## NbAs2 (C2/m): adjusting the share of As replaced by Si to reach a given lattice parameter c

Our question concerns NbAs2 (C2/m): what share of As replaced by Si brings its lattice parameter c to 7.781 Å, give or take 0.001 Å? To find out, we run PBEsol calculations in GPAW. The calculations in this exercise can only be run at the following settings: 0, 4.17, 8.33 and 12.5 %.

We begin with a run at 12.5 %, which gives 7.795 Å. Since the first run already sat at an end of the range and came out too high, the search can only move the other way. 8.33 % gives 7.781 Å. That is close enough to the target of 7.781 Å, and the search stops after two runs.